It was to be determined at which biaxial strain in the (100) plane the mean nearest-neighbour distance of CsBaSb4 (Pm) comes to 3.1838 Å within 0.0010 Å. Calculations were performed with VASP 6.6.1 at the PBE level. The accessible settings are restricted to -1, -0.5, 0, +0.5 and +1 %, and no runs are possible at any other value.

A first calculation was made at 0 %, yielding 3.1717 Å. A value that is too low has been obtained up to this point. Since stretching a crystal usually moves its atoms apart, the setting +0.5 % is selected next, and the result is 3.1775 Å. A linear estimate from the two most recent runs gives about +1.04 %. Since +1 % is the nearest available setting, it was used. The result was 3.1831 Å. The target of 3.1838 Å is thus met within the tolerance, and the search is ended after three runs.